Calculations with LDA in VASP serve to determine the biaxial strain in the (0001) plane at which Ti4CdSnC2 (P-6m2) reaches a density of 6.647 g/cm³, within 0.020 g/cm³. Calculations can be carried out only at the following settings: -1.2, 0, +1.2 and +2.4 %.

A first run at +1.2 % yields 6.417 g/cm³. It is known that stretching a crystal usually lowers its density. With the current value too low, the search moves to 0 %, and the run returns 6.532 g/cm³. Drawing a straight line through the last two results points to about -1.2 %. At -1.2 %, the nearest setting available, the result is 6.649 g/cm³. The search is complete, since this value is within the tolerance.